Finding the right biaxial strain in the (0001) plane for a chosen mean nearest-neighbour distance in MoS2 (P6_3/mmc)

The aim is to find the biaxial strain in the (0001) plane that gives MoS2 (P6_3/mmc) a mean nearest-neighbour distance of 2.3735 Å, within 0.0009 Å. This is worked out with a series of calculations using LDA in CP2K. Results can be obtained for -3, -2, -1 and 0 % and nothing in between.

To begin with, a run at 0 % gives 2.3856 Å.

With the current value too high, we can use a simple physical fact. Stretching a crystal usually moves its atoms apart. Following this, the search moves to −1 % and obtains 2.3792 Å.

On a straight line through the last two points, the target sits at about −1.9 %. The closest setting available is −2 %, with a result of 2.3732 Å.

With this result inside the tolerance, the search is complete after three runs.